### Which of the crystals that contain germanium has the effective electron mass we want?

Among 14 crystals that contain germanium, we want one whose effective electron mass comes to 0.150 mₑ, within 0.020 mₑ. The calculations use r2SCAN in GPAW, one candidate at a time. Keep in mind that the structures were first relaxed with PBE, and only then were the values calculated with another method. Here is the band gap for each candidate, as found in earlier calculations:

| candidate | structure | band gap (eV) |
|---|---|---|
| Hf2GeO6 | C222 | 4.89 |
| Li2ZnSiGeO6 | P2 | 3.96 |
| Ge6SnTe6Se | Cm | 0.52 |
| GeCO4 | C2 | 4.52 |
| Cd2GeSnO6 | R3 | 1.17 |
| Ge4Se5S3 | C2 | 2.12 |
| Zr2GeO6 | C222 | 5.02 |
| Li2ZnGe2O6 | P2 | 3.30 |
| MgGeN2 | P3m1 | 0.44 |
| Hf3GeO8 | Cmmm | 2.92 |
| Si2Ge3SnN8 | Pm | 2.51 |
| SiGeO4 | F-43m | 4.84 |
| Si2GeSnO8 | P1 | 3.58 |
| ZrGeO4 | P-4m2 | 1.34 |

To choose well, we use what earlier results show for crystals that contain germanium, namely that a larger band gap mostly comes with a larger effective electron mass. The first candidate is Ge4Se5S3, which gives 1.162 mₑ. Since the result is too high, the next candidate should have a smaller band gap. We take MgGeN2 (0.44 eV) and get 0.140 mₑ. The result for MgGeN2 is 0.140 mₑ, which meets the target. We can stop here, after two runs.